The aim is to find the biaxial strain in the (001) plane at which VFe (CsCl type) has a volume per atom of 11.452 Å³, within 0.006 Å³. Each run is a PBEsol calculation in SIESTA 5.4.2. Runs can only be done at -1.5, -1, -0.5 and 0 %.

The search starts at 0 %. The result is 11.534 Å³.

So far the result is too high. It is known that stretching a crystal usually gives it more volume. This points to -1 % as the next setting, which gives 11.454 Å³.

This result is close enough to the target, so no further run is needed.